**A prescribed minimum optical phonon frequency for LaAlO3 (cubic perovskite) and the biaxial strain in the (001) plane required to reach it**

For LaAlO3 (cubic perovskite), the biaxial strain in the (001) plane is sought at which the minimum optical phonon frequency amounts to 163 cm⁻¹, with a tolerance of 2 cm⁻¹. Calculations with LDA in GPAW 26.7.0 serve to find it. The settings open to calculation are restricted to 0, +0.75, +1.5 and +2.25 %.

The first run, at +2.25 %, gives 129 cm⁻¹.
The first run was made at the outermost setting available, and the value it gave lies below the target. Only settings on one side therefore remain, and the next run is made at +0.75 %, which gives 152 cm⁻¹.
A straight line through the last two runs reaches the target at about +0.03 %. The nearest available setting is 0 %, which gives 162 cm⁻¹.
The tolerance is thereby met, and no further runs are needed.